# Looking for the pressure that gives InAlN2 (P3m1) the wanted lattice parameter a

We want the lattice parameter a of InAlN2 (P3m1) at 3.28 Å, within 0.01 Å, and need the pressure that gets us there. Method: PBE+D3(BJ), program: GPAW. The available settings are limited to 0, 5, 10, 15 and 20 GPa, and the answer must be sought among these.

Run 1 at 15 GPa gives 3.21 Å. With the value too low and knowing that pressure usually shortens the lattice parameters, we step over to 10 GPa. That run gives 3.24 Å. The linear estimate says about 3.3 GPa. We ran the nearest available setting, 5 GPa, and got 3.28 Å. Close enough to 3.28 Å, so we're done.